# Formation energy across crystals that contain phosphorus: looking for a match to the target

We looked for a crystal among 10 crystals that contain phosphorus whose formation energy is −0.725 eV/atom, within 0.060 eV/atom, calculating one candidate at a time using LDA in VASP.

Below, each candidate is listed with its volume per atom as found in earlier calculations.

| candidate | structure | volume per atom (Å³) |
|---|---|---|
| MnP | Pnma | 10.9 |
| Ga3AsP2 | I-4m2 | 20.4 |
| Li5MoAsPN | Pmmm | 12.4 |
| In2AsP | R-3m | 21.0 |
| Y5P2N3 | R-3m | 16.7 |
| InPb2PO6 | P4/mmm | 12.1 |
| K5AuBiP | P6_3mc | 33.8 |
| Ga2AsP | R-3m | 17.2 |
| Ga2InP3 | I-4m2 | 21.3 |
| Zr4Si5P3 | Pm | 16.3 |

Among crystals that contain phosphorus, a larger volume per atom has mostly gone with a higher formation energy in earlier results, and the search uses this. Starting with In2AsP, the calculated formation energy is −0.054 eV/atom. Too high, so we looked for a smaller volume per atom. The choice is Li5MoAsPN, whose volume per atom is 12.4 Å³, and the result is −0.599 eV/atom. Since the value is too high, the next candidate should have a smaller volume per atom. That is MnP, at 10.9 Å³, and it yields −0.757 eV/atom. The search is finished: this is the crystal that was sought, found after three runs.